The task is to find the pressure at which the density of Ga7Te10 (R32) reaches 6.11 g/cm³, within 0.05 g/cm³. We answer it with r2SCAN calculations in VASP 6.6.1. Calculations are available only at 0, 2, 4, 6 and 8 GPa, so the answer has to be chosen from among these settings.

A first calculation at 0 GPa yields 5.29 g/cm³. As the value we have is too low, we use the fact that pressure raises the density to decide where to go next. This points to 4 GPa, for which the calculation gives 6.00 g/cm³. The value moved the right way but not far enough. A run further on, at 6 GPa, gives 6.25 g/cm³. The search therefore stops without success. The results for 4 GPa and 6 GPa, two neighbouring settings, enclose 6.11 g/cm³, but neither is within the tolerance. We report 4 GPa as the closest, with 6.00 g/cm³, and note that a straight line between the two results reaches the target at about 4.9 GPa.

The table below lists every run described above, in the order in which it was carried out.

```
pressure (GPa)	density (g/cm³)
0	5.29
4	6.00
6	6.25
```